We search 15 crystals of the NiAs type for a mean nearest-neighbour distance of 3.0971 Å, with a tolerance of 0.0400 Å. Candidates are calculated one by one using PBE+D3(BJ) in CP2K 2026.2.

Below, the candidates are listed with their known mean atomic mass.

```
candidate  mean atomic mass (u)
CaSi                         34
InTe                        121
BiSb                        165
InSn                        117
GaN                          42
AlAs                         51
AlN                          20
ZnSe                         72
CdSe                         96
AlP                          29
CdS                          72
ZnS                          49
GaP                          50
InP                          73
CuSn                         91
```

Earlier results for crystals of the NiAs type show that those with a higher mean atomic mass mostly have a larger mean nearest-neighbour distance. This guides the choice of the next candidate. For BiSb, the first candidate, the calculation gives 3.1883 Å. This is too high, so the next candidate has a lower mean atomic mass: InTe, with 121 u. It gives 3.1143 Å. This is the crystal the search was looking for.